The aim is to find the strain along [010] under uniaxial stress at which TiWSi2 (Pmc2_1) has a uniaxial stress of 3.73 GPa to within 0.50 GPa. Each run is an r2SCAN calculation in VASP. Runs are restricted to -1.5, -0.75, +0.75 and +1.5 %, with no intermediate settings possible.

A first calculation at +0.75 % returns 2.67 GPa. The current value is too low. It is known that more stretching needs more tensile stress. Accordingly, +1.5 % comes next and yields 5.14 GPa. The search ends without a match. The results at +0.75 % and +1.5 %, which are neighbours among the available settings, bracket 3.73 GPa, yet both fall outside the tolerance. +0.75 % comes closest, at 2.67 GPa. Linear interpolation puts the target near +1.07 %.